## Finding the pressure that gives CuScO2 (P-6m2) a chosen lattice parameter c

This part searches for a value of the pressure that brings the lattice parameter c of CuScO2 (P-6m2) to 4.2351 Å. Results within 0.0020 Å count as a match. The method is PET-OMat-S+D3(BJ), and the program is UPET. The calculations can only be done at 0, 2.5, 5 and 7.5 GPa.

A first run is made at 0 GPa. It gives 4.2755 Å. So far the result is too high. Since pressure usually shortens the lattice parameters, the next setting should be 5 GPa. The run with 5 GPa gives 4.2488 Å. A linear estimate from the last two runs puts the target near 7.6 GPa. The closest setting I can use is 7.5 GPa. The result there is 4.2360 Å. This is within the tolerance. The search is complete.

The next table summarizes the runs. Each row is one run, in the order it was made.

<table>
<tr><th>pressure (GPa)</th><th>c (Å)</th></tr>
<tr><td>0</td><td>4.2755</td></tr>
<tr><td>5</td><td>4.2488</td></tr>
<tr><td>7.5</td><td>4.2360</td></tr>
</table>